## Finding the strain along [11-20] under uniaxial stress for a target maximum zone-centre phonon frequency without LO shift in WO3 (P6/mmm)

This run series determines the strain along [11-20] under uniaxial stress at which the maximum zone-centre phonon frequency without LO shift of WO3 (P6/mmm) reaches 1018.61 cm⁻¹, within 3.00 cm⁻¹. Each run is an r2SCAN calculation in the unnamed code. The available settings are limited to -2.4, -1.2, 0, +1.2 and +2.4 %.

A first calculation is made at 0 %. It returns 987.50 cm⁻¹. The target is higher than this result. A second point is needed to find the direction. At -2.4 %, the value is 1049.27 cm⁻¹.

A straight line through the last two runs reaches the target at about -1.2 %. The nearest available setting is -1.2 %. The run at -1.2 % gives 1018.57 cm⁻¹. This meets the tolerance. The workflow ends the search.